### Pressure as a means of setting the volume per atom of PtPb4 (P4/nbm)

This study seeks the pressure that brings the volume per atom of PtPb4 (P4/nbm) to 24.888 Å³, within 0.100 Å³, by means of PET-OMAD-S calculations with UPET. The set of settings at which runs were possible comprises 0, 1.5, 3, 4.5 and 6 GPa and no others.

We begin at 0 GPa, which gives 26.866 Å³. The current value is too high. As pressure lowers the volume per atom, the appropriate next setting is 3 GPa, for which the calculation returned 25.415 Å³.

The straight line through the preceding two runs meets the target at roughly 4.1 GPa. At the nearest available setting, 4.5 GPa, the result is 24.879 Å³. This value lies within the tolerance, and the search therefore ends after three runs.